This brief looks among 13 crystals of space group I4/mmm that contain oxygen for one with a mean nearest-neighbour distance of 2.15 Å, with a tolerance of 0.02 Å. Runs use PBEsol in VASP, one candidate at a time.

The mean atomic mass is already known for each candidate, as listed below.

```
candidate      mean atomic mass (u)
Ca4Ti2SiGeO12                 27.44
KLiO                          20.68
Ca2GeO4                       30.97
Ba4BiSb2AsO12                 63.44
Y2AgO4                        49.95
Ba2NbO4                       61.65
Pb4Sb2O                      155.47
Rb2HgO2                       80.70
Ca2ZnCl2O2                    35.49
Y2CuO4                        43.62
Ti2N2O                        27.95
Ce2AsO2                       77.43
Hf2Pb3O7                      90.88
```

Within crystals of space group I4/mmm that contain oxygen, earlier results link a higher mean atomic mass to a larger mean nearest-neighbour distance in most cases. I let this steer the search.

The search begins with KLiO, with a mean nearest-neighbour distance of 2.09 Å. Below the target, so the next candidate should have a higher mean atomic mass. Ca2GeO4, at 30.97 u, gives 1.98 Å. For Ca2GeO4, the value went the wrong way, which shows that the mean atomic mass is only part of the picture. Since the value falls short, I move to a higher mean atomic mass and choose Ba2NbO4 (61.65 u). The result is 2.21 Å. Drawing a straight line through the last two points, I expect the target at a mean atomic mass of roughly 53.65 u. I pick Y2AgO4 (49.95 u) and get 2.16 Å. The result is close enough to 2.15 Å. I take this crystal as the answer.